# Searching crystals of space group Pm that contain sulfur for a given density

Which of 12 crystals of space group Pm that contain sulfur has a density of 5.6 g/cm³, within 0.1 g/cm³? I calculate the density with Stillinger-Weber in LAMMPS 22 Jul 2025, one candidate at a time. For every candidate I already know the mean atomic mass, as the following table shows.

```
candidate       mean atomic mass (u)
Zn2Hg2Te3S                     118.3
Cd2Hg2Se3S                     111.9
Cd6TeSe3S2                      91.9
ZnCd3S4                         66.4
Zn8Te3Se3S2                     75.4
Zn2Cd2Hg2Se3S3                  90.8
Zn3CdS4                         54.6
Hg4SeS3                        122.2
Cd4Se3S                         89.8
Zn4TeSeS2                       66.5
Hg4Te2SeS                      146.1
ZnCd3Se3S                       83.9
```

For crystals of space group Pm that contain sulfur, earlier results suggest that the density is mostly higher where the mean atomic mass is higher. I let this guide the search.

I start with Hg4Te2SeS, whose density comes out as 8.1 g/cm³. That is too high, so I turn to a crystal with a lower mean atomic mass: Cd6TeSe3S2, whose mean atomic mass is 91.9 u. It gives 5.5 g/cm³. This candidate is the one I wanted, found after two runs.